**Screening of films that contain titanium for a chosen electron affinity**

This section looks among 10 films that contain titanium for one whose electron affinity lies within 0.100 eV of 2.298 eV. Each candidate was calculated in turn with PBE in CP2K 2026.2. I took the structures from an earlier relaxation with PBEsol. The table below lists the band gap of each candidate, taken from earlier calculations.

| candidate | crystal structure | film | band gap (eV) |
|---|---|---|---|
| BaTiAg2Se4(010) | I222 | 7.5 Å | 1.3 |
| ZrTiO4(001) | C2/m | 14.5 Å | 2.9 |
| MgTi2O5(001) | Cmcm | 5.0 Å | 2.7 |
| Ti2GeSnO8(010) | Immm | 9.8 Å | 0.9 |
| TiO2(100) | P4_2/mnm | 6.9 Å | 2.1 |
| SrTiO3(100) | I4/mcm | 5.5 Å | 3.2 |
| TiPtGe(110) | half-Heusler | 12.5 Å | 0.2 |
| TiSnO4(100) | I-4m2 | 5.8 Å | 2.1 |
| TiInF4(110) | P-43m | 7.2 Å | 0.4 |
| MgTiO3(0001) | R-3 | 9.2 Å | 3.7 |

Among films that contain titanium, a larger band gap has mostly gone with a smaller electron affinity in earlier results. This guided the choice of candidates.

1. A first calculation for MgTi2O5(001) gave 3.247 eV.
2. This is too high, so I turned to a crystal with a larger band gap: MgTiO3(0001), whose band gap is 3.7 eV. It gave 2.241 eV.

With this result inside the tolerance, this crystal is the one sought, found after two runs.